# In search of the right pressure: the mean nearest-neighbour distance of Zr2Pb3O7 (I4/mmm)

The aim here is to find the pressure at which Zr2Pb3O7 (I4/mmm) attains a mean nearest-neighbour distance of 2.184 Å, to within 0.002 Å. The answer comes from calculations with r2SCAN, run in VASP. Calculations are available only at the following settings: 0, 3, 6 and 12 GPa.

The search begins at 0 GPa, where the result is 2.199 Å. It is well established that pressure usually brings the atoms closer together. As the current result was too high, the setting 6 GPa was the sensible next choice, and it returned 2.172 Å. A straight line through the previous two results meets the target at approximately 3.3 GPa. Running at the nearest available setting, 3 GPa, gives 2.185 Å. That meets the target: at 3 GPa, the value is 2.185 Å, and the search ends after three runs.